We sought the pressure at which the band gap of AlB4As2N3 (Cm) reaches 0.19 eV within 0.03 eV, using LDA calculations in GPAW. Structural relaxation had been carried out beforehand using r2SCAN+D3(BJ). Calculations are available only at the following settings: 0, 1, 2 and 4 GPa.

The search started at 0 GPa with a result of 0.54 eV. Since the initial calculation was performed at the extreme setting and already exceeded the target, the search could continue in one direction only. The setting 1 GPa was examined next and yielded 0.35 eV. From a linear estimate based on the last two runs, the target should be reached near 1.8 GPa. The run at 2 GPa, the nearest available setting, gives 0.21 eV. This lies within the tolerance of the target value, and the search therefore stops here.